The biaxial strain in the (001) plane required for the mean nearest-neighbour distance of BeS2 (Cccm) to reach 2.102 Å, within a tolerance of 0.002 Å, is located by a series of SCAN runs in VASP. Runs could be performed at 0, +1.5, +3 and +4.5 % only.

An initial run at 0 % yields 2.085 Å. The value obtained so far was too low. Since stretching a crystal usually moves its atoms apart, the search was moved to +1.5 %, where 2.097 Å was obtained.

The direction is confirmed but the distance is too short, so the next run is placed at +4.5 %. It results in 2.121 Å. With the target enclosed by the results at +1.5 % and +4.5 %, the next calculation is made at +3 %, between the two, and gives 2.108 Å. No setting meets the tolerance. The neighbouring settings +1.5 % and +3 % give results either side of the target of 2.102 Å, but neither lies close enough. The nearer is +1.5 %, with 2.097 Å, and a straight line between the two results reaches 2.102 Å at about +2.2 %.